Using PBE0 in VASP, I searched for the biaxial strain in the (0001) plane at which Lu4Ti3O12 (R-3) has a minimum direct gap of 5.195 eV, within 0.030 eV. I had relaxed the crystal structures with r2SCAN before these calculations. The answer has to come from runs at -3, -2, -1 and 0 %, as I cannot run at any other setting.

A first calculation at 0 % gives 4.996 eV. At the extreme setting used first, the result was too low. I therefore turned to the remaining side and ran −1 %, which gives 5.188 eV. This meets the target: at −1 % the result is 5.188 eV, after two runs in all.